The task is to find which of 11 crystals of the WC type has a shear modulus of 67 GPa, to within 9 GPa. Calculations with PBEsol in the unnamed code give the shear modulus of one candidate at a time.

The table below collects the formation energy of every candidate, taken from earlier calculations.

| candidate | formation energy (eV/atom) |
|---|---|
| CuRh | 0.1137 |
| RuW | 0.0907 |
| CuAg | 0.1378 |
| TaN | -1.3333 |
| AuRu | 0.5150 |
| NbC | -0.2059 |
| CoCu | 0.1563 |
| GaP | 0.0677 |
| HfN | -1.4796 |
| TaP | -1.0275 |
| MoC | -0.2274 |

The choice follows a trend from earlier results for crystals of the WC type: those with a higher formation energy mostly have a lower shear modulus.

The search starts with TaP, whose shear modulus comes out at 133 GPa. Since the value is too high, the search moves to MoC, whose formation energy is higher at -0.2274 eV/atom. Its result is 260 GPa. Against expectation, MoC lands further from the target. The formation energy alone does not govern the result, so we keep searching. To bring the result down, the next candidate is AuRu, whose formation energy of 0.5150 eV/atom is higher. It gives 64 GPa. With this result, the search has found the crystal it looks for.